To find which of 11 crystals that contain gallium reaches a formation energy of -1.16 eV/atom within 0.06 eV/atom, candidates are calculated in turn with LDA in CP2K. Previous calculations supply the volume per atom of all candidates, as shown in the table below.

```
candidate,structure,volume per atom (Å³)
Ga3In5Se8,P3m1,26.450
ScAl4GaIn2N8,Cm,11.976
AlGa2In3P6,Cm,22.240
AlGa2In3As6,Cm,24.845
GaIn2As2P,I-4m2,24.865
GaBiTeSe2,P3m1,25.592
Al2GaPN2,P3m1,13.327
AlGa4As3P2,Cm,21.209
AlGaCu2O4,P-3m1,10.175
GaIn3O6,R3,11.733
Ga3BiTe2Se4,Cm,26.411
```

The search is guided by a trend seen in earlier results for crystals that contain gallium, where a larger volume per atom mostly comes with a higher formation energy.

1. The first candidate is AlGaCu2O4, and its formation energy comes out as -1.93 eV/atom.
2. As the result falls short of the target, we turn to a crystal with a larger volume per atom, namely AlGa4As3P2 (21.209 Å³), which yields -0.40 eV/atom.
3. To bring the value down toward the target, we move to a smaller volume per atom with Al2GaPN2, whose volume per atom is 13.327 Å³. Its result is -0.80 eV/atom.
4. Since the last result is too high, GaIn3O6 is chosen next for its smaller volume per atom of 11.733 Å³. The calculation gives -1.87 eV/atom.
5. A straight line through the last two results puts the target at a volume per atom of about 12.791 Å³. Of the crystals left, ScAl4GaIn2N8 comes nearest (11.976 Å³), and it gives -1.20 eV/atom.

The value of -1.20 eV/atom for ScAl4GaIn2N8 satisfies the target of -1.16 eV/atom, and the search is complete after five runs.